Searching crystals that contain tin for a wanted band gap

We want to find which of 12 crystals that contain tin has a band gap of 1.26 eV, within 0.10 eV. We calculate the band gap for one candidate at a time with HSE06 in the unnamed plane-wave code. The crystal structures come from an earlier relaxation with r2SCAN. Each candidate comes with a known mean atomic mass, listed in the table below.

```
candidate          mean atomic mass (u)
GeSn2TeSe3 (Cm)                      96
PtSnS4 (Imma)                        74
Cu2Sn3 (P6_3/mmc)                    97
Si2Sn2Se7S (P1)                      73
GeSnTe2 (Cm)                        112
SiGeSn2O8 (Cmmm)                     39
ZrHfSn (P-62m)                      129
IrSnSe (P2_1/c)                     130
RuSn2 (I4/mcm)                      113
Ge5SnN8 (R-3m)                       42
AuSn4 (Ccce)                        134
Cu2ZnSnS4 (P-42c)                    55
```

For crystals that contain tin, earlier results link a higher mean atomic mass to a smaller band gap in most cases, and this guides the choice.

For the first candidate, GeSnTe2, we obtain 0.68 eV. To raise the result, we look for a crystal with a lower mean atomic mass. GeSn2TeSe3, at 96 u, gives 0.00 eV. The result for GeSn2TeSe3 moves away from the target, against the rule of thumb, so the mean atomic mass is not all that counts. We continue the search. With the result below the target, we turn to a lower mean atomic mass. The candidate Cu2ZnSnS4 has a mean atomic mass of 55 u and gives 1.29 eV. The result falls within the tolerance, so this is the crystal the search is after.